Using HSEsol in VASP 6.6.1, the band gap was computed candidate by candidate to find, among 12 crystals that contain bromine, one at 6.622 eV within 0.200 eV. Prior to these calculations, the structures were relaxed with PBE. Each candidate is listed below together with its known mean atomic mass.

| candidate | mean atomic mass (u) |
|---|---|
| Rb3BrO (Pm-3m) | 70 |
| Cs2BrCl (P4mm) | 95 |
| Na4Br3Cl (Pm-3m) | 46 |
| BaYbPBr (R3m) | 105 |
| K2InAuBr6 (Fm-3m) | 87 |
| TiBrCl (P4/nmm) | 54 |
| CuBr (wurtzite) | 72 |
| Cs2SnI4Br2 (Imm2) | 117 |
| RbKSeBr6 (I-4m2) | 76 |
| Cu3I2Br (Cm) | 87 |
| Na3GdBr6 (R3) | 71 |
| Li2BrCl (P4/mmm) | 32 |

Among crystals that contain bromine, a higher mean atomic mass had mostly gone with a smaller band gap in earlier results, and this was used to select the next candidate.

We began with Rb3BrO, which gave 1.489 eV.

As the result was too low, Li2BrCl followed, with a lower mean atomic mass of 32 u. It gave 6.614 eV.

This value fell within the tolerance, so the crystal was accepted and the search was concluded.